### Finding a wanted longitudinal speed of sound among crystals that contain iron

Which of 9 crystals that contain iron has a longitudinal speed of sound of 6.71 km/s, to within 0.05 km/s? We calculate the longitudinal speed of sound one candidate at a time with PET-OMat-S in UPET 0.3.1.

Below, each candidate is shown with its mean atomic mass, which is known beforehand.

| candidate | structure | mean atomic mass (u) |
|---|---|---|
| MnFe6 | C2/m | 55.7 |
| Mn4Fe5Pt | P4/mmm | 69.4 |
| Fe5Co3Pd2 | P4/mmm | 66.9 |
| FeNi4Pd2 | C2/m | 71.9 |
| MnFe3Co2 | P4/mmm | 56.7 |
| Fe2Ni9Pt | Cmmm | 69.6 |
| FeNi6 | C2/m | 58.3 |
| BeFeCo2 | P4/mmm | 45.7 |
| Fe7CoB4 | Cmm2 | 41.1 |

Earlier results for crystals that contain iron show that those with a higher mean atomic mass mostly have a lower longitudinal speed of sound. This guides the choice of candidates.

For FeNi6, the first candidate, the longitudinal speed of sound is 5.74 km/s. This is too low, so we go to a crystal with a lower mean atomic mass: Fe7CoB4, whose mean atomic mass is 41.1 u. It gives 7.28 km/s. A straight line through the last two points reaches the target at a mean atomic mass near 47.5 u. The best match left is BeFeCo2, with a mean atomic mass of 45.7 u, which gives 6.31 km/s. The search ends here without a match. Going by the results so far and the rule that guided the search, the crystal we want should have a mean atomic mass between 41.1 u and 45.7 u, but none of the candidates we have not yet tried falls in that range. The closest result was that of BeFeCo2, at 6.31 km/s.